**Search over biaxial strain in the (001) plane for a chosen minimum direct gap of Al2Ga3As5 (I-4m2)**

The target is a minimum direct gap of 0.746 eV for Al2Ga3As5 (I-4m2), with a tolerance of 0.020 eV. The setting varied is the biaxial strain in the (001) plane. Each run uses PBEsol in CP2K. The crystal structures had been relaxed with r2SCAN before these calculations. Calculations are available only at -2, -1, 0, +1 and +2 %.

A first calculation at 0 % yields 0.889 eV. This is above the target. A second point is needed to see the trend. At −1 % the value is 0.934 eV. The straight line through the last two points gives +3.2 %. The nearest possible setting is +2 %. There the value is 0.601 eV. A linear estimate gives about +0.7 %. The run is made at +1 %, as close as the settings allow. The result is 0.747 eV. The result matches the target of 0.746 eV within the tolerance. No further run is needed.